## Target Poisson's ratio of Si (diamond): search over the share of Si replaced by Ge

The Poisson's ratio of Si (diamond) is to be brought to 0.2579, within 0.0008, by choosing the share of Si replaced by Ge. Calculations use PET-OMAD-S in UPET. Only the settings 0, 25, 50, 87.5 and 100 % are available for calculation.

At 25 %, the first run yields 0.2550. This is below the target. Since one run gives no direction, a second is made at 0 %. The result is 0.2578. The target is met within the tolerance. The search ends with this run.